This section searches 15 crystals of space group Immm that contain hydrogen for a volume per atom of 10.77 Å³, with a tolerance of 0.40 Å³. The volume per atom of each candidate is computed in turn with VASP at the PBE level. Each candidate is listed below with its known mean atomic mass.

| candidate | mean atomic mass (u) |
|---|---|
| Li2H3 | 3 |
| NaBeH2 | 9 |
| K3HF4 | 24 |
| LiH2 | 3 |
| SnH2 | 40 |
| NaOs2H6 | 45 |
| Li3BH6 | 4 |
| KAlH5 | 10 |
| Hf2H5 | 52 |
| LiTmH4 | 30 |
| AlB2H2 | 10 |
| Hf3H4 | 77 |
| BeH2 | 4 |
| MgH2 | 9 |
| LaH | 70 |

For crystals of space group Immm that contain hydrogen, earlier results indicate that the volume per atom is mostly larger when the mean atomic mass is higher. This rule guided the next choice.

The first candidate is Li3BH6, with a volume per atom of 8.19 Å³.

The value is below the target, and K3HF4, with a higher mean atomic mass of 24 u, is tried next. It gives 16.30 Å³.

Too high a value calls for a lower mean atomic mass. The next candidate, NaBeH2 with 9 u, gives 10.94 Å³.

This is the crystal being searched for, and the search ends after three runs.